Locating the biaxial strain in the (10-10) plane at which Si4GeSnC4 (P3m1) attains a target mean nearest-neighbour distance

For Si4GeSnC4 (P3m1), we seek the biaxial strain in the (10-10) plane that yields a mean nearest-neighbour distance of 1.9567 Å to within 0.0020 Å, by means of r2SCAN calculations in VASP 6.6.1. No settings other than -2, -1, 0, +1 and +2 % were included in the calculations.

At 0 %, the first run returns 1.9355 Å. The present value is too low. Because stretching a crystal usually moves its atoms apart, the appropriate next setting is +2 %, and this yields 1.9564 Å. Agreement with 1.9567 Å is thus achieved within the tolerance, concluding the search after two runs.